We searched 10 germanium-doped crystals that contain silicon for a substitution energy of 0.50 eV within 0.04 eV, running PET-MAD-S 1.6 in UPET on one candidate at a time.

The table below lists the distance to the site's neighbours of each candidate from earlier calculations.

```json
[
  {"candidate": "Ta5Si3", "crystal structure": "I4/mcm", "defect": "Ge-doped, cell of 32 atoms", "mean distance to neighbours (Å)": 2.611},
  {"candidate": "ZnSiSb2", "crystal structure": "R3m", "defect": "Ge-doped, cell of 52 atoms", "mean distance to neighbours (Å)": 2.724},
  {"candidate": "TiCoNiSi6", "crystal structure": "P3m1", "defect": "Ge-doped, cell of 36 atoms", "mean distance to neighbours (Å)": 2.591},
  {"candidate": "Li4HgRh2Si", "crystal structure": "R3m", "defect": "Ge-doped, cell of 32 atoms", "mean distance to neighbours (Å)": 2.568},
  {"candidate": "HfTiSi2", "crystal structure": "Pmn2_1", "defect": "Ge-doped, cell of 32 atoms", "mean distance to neighbours (Å)": 2.663},
  {"candidate": "Al2Ga2SiO8", "crystal structure": "C2/m", "defect": "Ge-doped, cell of 26 atoms", "mean distance to neighbours (Å)": 1.781},
  {"candidate": "Pd2Si", "crystal structure": "P-62m", "defect": "Ge-doped, cell of 27 atoms", "mean distance to neighbours (Å)": 2.526},
  {"candidate": "LaRuSi", "crystal structure": "P4/nmm", "defect": "Ge-doped, cell of 24 atoms", "mean distance to neighbours (Å)": 2.549},
  {"candidate": "ZrTiSi2", "crystal structure": "Pmn2_1", "defect": "Ge-doped, cell of 32 atoms", "mean distance to neighbours (Å)": 2.684},
  {"candidate": "Y5Si3", "crystal structure": "P6_3/mcm", "defect": "Ge-doped, cell of 32 atoms", "mean distance to neighbours (Å)": 3.226}
]
```

We relied on a trend seen earlier for germanium-doped crystals that contain silicon, where those with a larger distance to the site's neighbours mostly had a lower substitution energy. First, Ge-doped Ta5Si3 was calculated and gave 0.77 eV. To bring the value down, we picked Ge-doped ZnSiSb2, with a larger distance to the site's neighbours of 2.724 Å, and obtained -0.23 eV. From a straight line through the two latest results, the target lay near a distance to the site's neighbours of 2.642 Å. We took Ge-doped HfTiSi2, at 2.663 Å, and obtained 0.37 eV. The search ended without a match. Going by the results so far and the rule that guided the search, the wanted crystal should have had a distance to the site's neighbours between 2.611 Å and 2.663 Å, but none of the untried candidates fell in that range. The closest result was that of Ge-doped HfTiSi2, at 0.37 eV.